At which biaxial strain in the (001) plane does BaSrRu2O6 (Imm2) have a volume per atom of 12.84 Å³, within 0.01 Å³? To find out, we run PBE calculations in VASP 6.6.1 at several settings. Here the available settings are -0.5, 0, +0.5 and +1 %, and results exist for no others.

A first calculation at 0 % yields 12.91 Å³. As the value we have is too high, we use the fact that stretching a crystal usually gives it more volume to decide where to go next. This points to -0.5 %, for which the calculation gives 12.84 Å³. With this result inside the tolerance, the search is finished.